# Biaxial strain in the (001) plane as a means of fixing the volume per atom of GaCuSiO4 (Cc)

For GaCuSiO4 (Cc), the biaxial strain in the (001) plane is sought that gives a volume per atom of 11.6 Å³, with a tolerance of 0.1 Å³. All runs use PBE in VASP. The protocol allows calculations at -1.5, 0, +1.5 and +3 % and at no intermediate or further settings.

Starting at 0 %, the calculation yields 11.8 Å³. The current result is too high. It is known that stretching a crystal usually gives it more volume, so the search moves to -1.5 %, where the value is 11.6 Å³. That lies within the tolerance, and no further runs are needed.